**Setting pressure to obtain a target band gap for InAlN2 (R3m)**

Runs with PBE0@PBE in GPAW were made to find the pressure at which InAlN2 (R3m) had a band gap of 2.590 eV, within 0.007 eV. The geometries had been relaxed with a different method, PBEsol, prior to these calculations. The set of settings at which runs could be made was restricted to 0, 1.5, 3 and 6 GPa.

Starting at 1.5 GPa, the calculated value was 2.554 eV.

As the value fell short of the target and one run could not show the direction, a second run was made at 3 GPa. It returned 2.589 eV. This was within the tolerance of the target, and the search ended after two runs.